### Selecting among crystals of space group I4_1/amd by their minimum optical phonon frequency

The question addressed here is which of 14 crystals of space group I4_1/amd reaches a minimum optical phonon frequency of 30 cm⁻¹, allowing a deviation of 4 cm⁻¹. Candidates were calculated singly with PBEsol in VASP 6.6.1.

The bulk modulus of each candidate is known from earlier calculations and is listed in the table below.

| candidate | bulk modulus (GPa) |
|---|---|
| LaPO4 | 124.2 |
| LiInO2 | 101.6 |
| LiTiO2 | 186.1 |
| CaCrO4 | 77.6 |
| YTaO4 | 137.1 |
| CaWO4 | 78.9 |
| AlAg | 102.8 |
| ZrTiO4 | 200.4 |
| MgZnO2 | 173.8 |
| SiGe2 | 77.0 |
| BaLi4P2 | 29.6 |
| Ge2Sn | 55.9 |
| CdFe2O4 | 152.7 |
| SrCu2O2 | 83.5 |

Among crystals of space group I4_1/amd, a higher bulk modulus has in earlier results mostly gone together with a higher minimum optical phonon frequency, and the search makes use of this.

The value obtained for ZrTiO4, the starting candidate, is 103 cm⁻¹. The next candidate is LaPO4, selected for its lower bulk modulus of 124.2 GPa, since the previous value was too high. Its result is 103 cm⁻¹. The value lies above the target. Ge2Sn, whose bulk modulus is lower at 55.9 GPa, is therefore calculated next and gives 49 cm⁻¹. Linear estimate from the last two points: target at a bulk modulus of about 31.9 GPa. Closest remaining candidate: BaLi4P2, at 29.6 GPa. Result: 32 cm⁻¹. BaLi4P2 meets the target with 32 cm⁻¹.